At which strain along [0001] under uniaxial stress does the uniaxial stress of BaInAuAs2 (P3m1) reach -1.396 GPa, within 0.200 GPa? This is answered by calculations with PBEsol in GPAW 26.7.0. The possible settings for a run are limited to -3, -1.5, +1.5 and +3 %, so the answer has to be found among these values.

The first run, at -3 %, gives -1.804 GPa. So far the result is too low. It is known that more stretching needs more tensile stress. The search therefore continues with +1.5 %, and the calculation returns 0.910 GPa. Since the results at -3 % and +1.5 % bracket the target, -1.5 % is chosen in between and yields -0.912 GPa. The target of -1.396 GPa is bracketed by the neighbouring settings -3 % and -1.5 %, but it is reached by neither of them within the tolerance. The smaller deviation belongs to -3 %, with -1.804 GPa. Drawing a straight line between the two results, the target would lie at about -2.3 %.

For reference, every run from the steps above is collected here in the order it was made.

```json
[
  {"strain (%)": -3, "uniaxial stress (GPa)": -1.804},
  {"strain (%)": 1.5, "uniaxial stress (GPa)": 0.910},
  {"strain (%)": -1.5, "uniaxial stress (GPa)": -0.912}
]
```